Take 12 crystals that contain nitrogen. We look for a maximum zone-centre phonon frequency without LO shift of 587 cm⁻¹, with a tolerance of 20 cm⁻¹. We calculate one crystal after another with PBEsol in VASP.

Each candidate comes with a known mean atomic mass. The table shows these values.

| candidate | mean atomic mass (u) |
|---|---|
| SiGe5N8 (I-4) | 35.95 |
| TaRuN2 (P-6m2) | 77.51 |
| AlN (P4_2/mnm) | 20.49 |
| B2PN (Pmn2_1) | 16.65 |
| TiMoN (I4_1md) | 52.61 |
| AlPN2 (R3m) | 21.49 |
| CuPN2 (I-42d) | 30.63 |
| NaH2N (Fddd) | 9.75 |
| Sc3GaN4 (P-43m) | 32.58 |
| Al3PN2 (Imm2) | 23.32 |
| TiNbCN (P4/mmm) | 41.70 |
| TaV2CN2 (P3m1) | 53.81 |

Earlier results give us a hint for crystals that contain nitrogen. Those with a higher mean atomic mass mostly have a lower maximum zone-centre phonon frequency without LO shift. We let this guide the choice.

Take B2PN first. It gives 996 cm⁻¹.

Too high. We move to Al3PN2, whose mean atomic mass is higher at 23.32 u. That gives 652 cm⁻¹.

That is too high. So we want a crystal whose mean atomic mass is higher. We take Sc3GaN4, with a mean atomic mass of 32.58 u. It gives 623 cm⁻¹.

A linear estimate from the last two points says the mean atomic mass should be about 44.08 u. The closest remaining candidate is TiNbCN, with 41.70 u. Its result is 610 cm⁻¹.

Draw a straight line through the last two results. It puts the target at a mean atomic mass of about 57.84 u. Of the crystals left, TaV2CN2 comes nearest, at 53.81 u. It gives 718 cm⁻¹.

That is a step back. TaV2CN2 moved away from the target, against the trend. So the mean atomic mass alone does not decide it. Since the value is above the target, a candidate with a higher mean atomic mass is chosen: TaRuN2, at 77.51 u. Its result is 593 cm⁻¹.

This is close enough to 587 cm⁻¹. So this crystal is the one we wanted.